The question to be answered is at which share of Sb replaced by P the lattice parameter c of K4Sb3 (Cmcm) reaches 15.054 Å, within 0.100 Å. It is answered by calculations with PET-MAD-S 1.6 in UPET 0.3.1. It is assumed that runs are possible at 0, 16.7, 66.7, 83.3 and 100 % and at no other settings.

The first run, at 0 %, gives 16.809 Å.

A result that is too high was obtained at the extreme setting used first. Hence only the settings on the remaining side need be considered. With 16.7 %, the value 16.471 Å is found.

From a linear estimate based on the last two results, the target should be reached near 87 %. The run is therefore made at 83.3 %, the closest setting available, and 15.059 Å is obtained.

This is within the tolerance, and the search is ended.

The runs are collected in the following table, in the order in which they were made.

| share replaced (%) | c (Å) |
|---|---|
| 0 | 16.809 |
| 16.7 | 16.471 |
| 83.3 | 15.059 |